The task is to find, among 10 crystals of space group Fm-3m, a crystal with a transverse speed of sound of 2.42 km/s, to within 0.09 km/s. Each candidate is calculated separately with PBEsol in the unnamed plane-wave code. The table below lists the volume per atom of each candidate from earlier calculations.

```json
[
  {"candidate": "BaSrZr2O6", "volume per atom (Å³)": 14.36},
  {"candidate": "AuPt7", "volume per atom (Å³)": 15.25},
  {"candidate": "CuAu7", "volume per atom (Å³)": 16.43},
  {"candidate": "Ba2RuSnO6", "volume per atom (Å³)": 13.36},
  {"candidate": "AlRh7", "volume per atom (Å³)": 13.47},
  {"candidate": "BaSrHf2O6", "volume per atom (Å³)": 14.11},
  {"candidate": "BaZr2PbO6", "volume per atom (Å³)": 14.41},
  {"candidate": "Ba2LiRuO6", "volume per atom (Å³)": 12.71},
  {"candidate": "BaSrTi2O6", "volume per atom (Å³)": 12.16},
  {"candidate": "SrCaNb2O6", "volume per atom (Å³)": 12.80}
]
```

Within crystals of space group Fm-3m, earlier results show that the transverse speed of sound is mostly lower when the volume per atom is larger. Candidates are chosen with this in mind.

1. The first candidate is BaSrTi2O6. Its transverse speed of sound comes out as 4.54 km/s.
2. The result exceeds the target. We pick a crystal with a larger volume per atom, BaZr2PbO6 at 14.41 Å³, and obtain 3.54 km/s.
3. We need a lower value and therefore a larger volume per atom. The next candidate, AuPt7 (15.25 Å³), yields 1.75 km/s.

This search ends after three runs with no match for the target of 2.42 km/s. By the search rule, the volume per atom of the wanted crystal should lie between 14.41 Å³ and 15.25 Å³. No candidate left on the list has a volume per atom there. The best result so far was that of AuPt7, at 1.75 km/s.